The question addressed is which strain along [110] under uniaxial stress gives MgO (rock salt) a mean nearest-neighbour distance of 2.098 Å to within 0.001 Å. The answer comes from a series of PBEsol calculations in VASP. Runs are possible only at the following settings: -2.25, -1.5, -0.75 and 0 %.

The first run, at 0 %, gives 2.105 Å.
It is known that stretching a crystal usually moves its atoms apart. With the value so far too high, the workflow continues on the side this indicates and calculates -0.75 %, which yields 2.098 Å.
With this, the target of 2.098 Å is met within the tolerance, and no further runs are needed.